For Al2CuIr (P4/mmm), the pressure giving a lattice parameter a of 2.9889 Å within 0.0020 Å is located with PBE calculations in Quantum ESPRESSO. Only 0, 2, 4 and 8 GPa are supported as settings for new runs.

At 0 GPa, a value of 2.9926 Å is obtained. It is known that pressure usually shortens the lattice parameters. With the current value too high, 4 GPa was therefore chosen next, and 2.9730 Å was obtained. A run at 2 GPa, between 0 GPa and 4 GPa where the target lies, yields 2.9826 Å. The target of 2.9889 Å is bracketed by the adjacent settings 0 GPa and 2 GPa, neither of which is close enough. The best available result is therefore 2.9926 Å, from 0 GPa. A straight line between the two results reaches 2.9889 Å at approximately 0.7 GPa.

Listed below are all of the runs mentioned, in the order in which they were performed.

| pressure (GPa) | a (Å) |
|---|---|
| 0 | 2.9926 |
| 4 | 2.9730 |
| 2 | 2.9826 |